Among 13 bismuth-doped crystals, we searched for one with a substitution energy of 7.2 eV, within 0.3 eV, calculating one candidate at a time with MACE 0.3.16 at the MACE-MPA-0 level.

For each candidate, the table below gives the distance to the site's neighbours obtained in earlier calculations.

| candidate | crystal structure | defect | mean distance to neighbours (Å) |
|---|---|---|---|
| ZnAlGaS4 | I-4 | Bi-doped, cell of 35 atoms | 2.7271 |
| MoTe2 | – | Bi-doped, sheet, cell of 36 atoms | 2.8909 |
| ZrHf3O8 | I-42m | Bi-doped, cell of 24 atoms | 2.3055 |
| SrSiO3 | cubic perovskite | Bi-doped, cell of 40 atoms | 2.3148 |
| ZrO2 | P2_1/c | Bi-doped, cell of 48 atoms | 2.3533 |
| SnSe2 | I4_1/amd | Bi-doped, cell of 24 atoms | 2.9408 |
| PdPtSi2 | Pmc2_1 | Bi-doped, cell of 32 atoms | 2.7970 |
| SiGe | P6_3mc | Bi-doped, cell of 32 atoms | 2.6463 |
| Sr2ZnN2 | I4/mmm | Bi-doped, cell of 25 atoms | 2.7972 |
| Y2Si2O7 | C2/m | Bi-doped, cell of 33 atoms | 2.1346 |
| Zn5Se2S3 | I-4m2 | Bi-doped, cell of 50 atoms | 2.7155 |
| SiSn | R3m | Bi-doped, cell of 32 atoms | 2.8863 |
| Mg3Zn2CdO6 | P3m1 | Bi-doped, cell of 36 atoms | 2.3322 |

Since earlier results for bismuth-doped crystals show that a larger distance to the site's neighbours mostly goes with a lower substitution energy, the candidates are chosen with this in mind. The search starts with Bi-doped Sr2ZnN2, which yields a substitution energy of 2.5 eV. With the result below the target, we turned to Bi-doped ZrHf3O8, whose distance to the site's neighbours of 2.3055 Å is smaller, and found 7.9 eV. On a linear estimate from the two most recent results, the target corresponds to a distance to the site's neighbours near 2.3692 Å. The closest remaining candidate is Bi-doped ZrO2, at 2.3533 Å. Its result is 7.2 eV. This crystal is therefore the one that was looked for, and the search ends after three runs.